# Exercise: adjusting the pressure to set the mean nearest-neighbour distance of Ba2TaBiO6 (P4/mmm)

At what pressure does the mean nearest-neighbour distance of Ba2TaBiO6 (P4/mmm) reach 2.212 Å, to within 0.003 Å? We answer this with calculations using LDA in SIESTA 5.4.2. The runs are restricted to 0, 4, 8 and 16 GPa, and no other settings can be used.

At 0 GPa, the first calculation gives 2.230 Å.
The value so far is too high. Since pressure usually brings the atoms closer together, the next setting should be 8 GPa, which gives 2.200 Å.
From a straight line through the two most recent points, the target lies near 4.8 GPa. At 4 GPa, the nearest available setting, the result is 2.214 Å.
That is within the tolerance, so the search finishes after three runs.

The table below lists every run described above, in the order in which they were carried out.

```
pressure (GPa)  mean nearest-neighbour distance (Å)
0                                             2.230
8                                             2.200
4                                             2.214
```